Among 12 crystals of space group P1, one with a transverse speed of sound of 3.433 km/s within 0.080 km/s is sought. SevenNet-0 calculations in SevenNet treat one candidate at a time. The following values of mean nearest-neighbour distance come from earlier calculations on the candidates.

```json
[
  {"candidate": "Zr3HfO8", "mean nearest-neighbour distance (Å)": 2.103},
  {"candidate": "Na6Li2HfO6", "mean nearest-neighbour distance (Å)": 2.118},
  {"candidate": "Li3AlGa2SO5", "mean nearest-neighbour distance (Å)": 1.995},
  {"candidate": "Al2In4SbAs4P", "mean nearest-neighbour distance (Å)": 2.525},
  {"candidate": "Na8TiSiO8", "mean nearest-neighbour distance (Å)": 2.012},
  {"candidate": "Sr3CaIn2Pd4", "mean nearest-neighbour distance (Å)": 2.924},
  {"candidate": "CaCuAuSn2", "mean nearest-neighbour distance (Å)": 2.780},
  {"candidate": "ZrSi2GeN4O2", "mean nearest-neighbour distance (Å)": 1.743},
  {"candidate": "Li2Al2Si3GeO12", "mean nearest-neighbour distance (Å)": 1.713},
  {"candidate": "La3Y3TaNbO14", "mean nearest-neighbour distance (Å)": 2.127},
  {"candidate": "Al3GaTe2Se2S2", "mean nearest-neighbour distance (Å)": 2.389},
  {"candidate": "Na8GeSnO6", "mean nearest-neighbour distance (Å)": 2.146}
]
```

In earlier results for crystals of space group P1, those whose mean nearest-neighbour distance is larger mostly have a lower transverse speed of sound. The selection follows this rule, restricted to crystals of space group P1. The first candidate is Na8GeSnO6, with a transverse speed of sound of 2.387 km/s. Below target, so a smaller mean nearest-neighbour distance is needed. ZrSi2GeN4O2, at 1.743 Å, gives 3.425 km/s. This matches the target of 3.433 km/s within the tolerance, so the crystal is the one looked for.